I searched 10 crystals of space group P321 for a volume per atom of 13.72 Å³, with a tolerance of 0.10 Å³, calculating one candidate at a time with PBE+U in VASP 6.6.1.

I started from the mean atomic mass, which is known for all candidates:

| candidate | mean atomic mass (u) |
|---|---|
| La3Cr5SnO14 | 44 |
| LiMn2F6 | 26 |
| La3MnAl5O14 | 36 |
| La3ZrMn5O14 | 44 |
| KTmCoF6 | 42 |
| Gd3Al5SnO14 | 41 |
| LiScNiF6 | 25 |
| MnInAgF6 | 44 |
| La3HfMn5O14 | 48 |
| La3TiMn5O14 | 42 |

For crystals of space group P321, earlier results show that those with a higher mean atomic mass mostly have a larger volume per atom, so I used that to guide the choice. I started with Gd3Al5SnO14, which gives 12.30 Å³. That is too low. The next candidate has a higher mean atomic mass. It is La3HfMn5O14, at 48 u, and it gives 14.12 Å³. Since the value is too high, the next choice is La3Cr5SnO14, whose mean atomic mass is lower at 44 u. The result is 13.75 Å³. This is the one, and the search ends here.